Finding the strain along [001] under uniaxial stress that gives W2Mo5 (C2/m) a chosen mean nearest-neighbour distance

Using LAMMPS with EAM, we search for the strain along [001] under uniaxial stress at which W2Mo5 (C2/m) reaches a mean nearest-neighbour distance of 2.7211 Å, within 0.0010 Å. Calculations are available only at the following settings: -1.5, -1, -0.5 and 0 %.

A first run at 0 % yields 2.7278 Å. The value so far is too high. Since stretching a crystal usually moves its atoms apart, the next setting should lie on the side this indicates, so we try -0.5 %. It gives 2.7217 Å. With this, the target of 2.7211 Å is met within the tolerance, and the search is complete.